We have 12 crystals of space group P4/mmm that contain silicon. We want one whose maximum zone-centre phonon frequency without LO shift is 317.64 cm⁻¹, give or take 6.00 cm⁻¹. The maximum zone-centre phonon frequency without LO shift comes from PBE calculations in CP2K, one crystal after another.

Earlier calculations give the mean nearest-neighbour distance of each candidate:

| candidate | mean nearest-neighbour distance (Å) |
|---|---|
| ZrPdSi2 | 2.7817 |
| CoIrSi2 | 2.4603 |
| ZrRuSi2 | 2.7689 |
| CoNiSi2 | 2.4195 |
| ZrHfSiC | 2.5239 |
| CoRuSi2 | 2.4580 |
| NiRuSi2 | 2.4812 |
| VRuSi2 | 2.5576 |
| NiAuSi4 | 2.4245 |
| Y2InPdSi4 | 2.9197 |
| ZrCoSi2 | 2.7197 |
| FeSi2 | 2.3489 |

Earlier results for crystals of space group P4/mmm that contain silicon give a useful rule. A larger mean nearest-neighbour distance mostly comes with a lower maximum zone-centre phonon frequency without LO shift. So the mean nearest-neighbour distance guides the choice.

The search begins with VRuSi2, which gives 359.76 cm⁻¹.

Since the result is too high, we choose a crystal with a larger mean nearest-neighbour distance. This is ZrCoSi2, at 2.7197 Å. Its result is 374.69 cm⁻¹.

For ZrCoSi2, the value moved the wrong way. The mean nearest-neighbour distance alone does not decide the result. We continue. Since the result is too high, we choose a crystal with a larger mean nearest-neighbour distance. This is Y2InPdSi4, at 2.9197 Å. Its result is 290.09 cm⁻¹.

This is too low. So the next crystal should have a smaller mean nearest-neighbour distance. We take ZrPdSi2, with mean nearest-neighbour distance 2.7817 Å. It gives 320.56 cm⁻¹.

The result is within the tolerance of the target. We have found the crystal.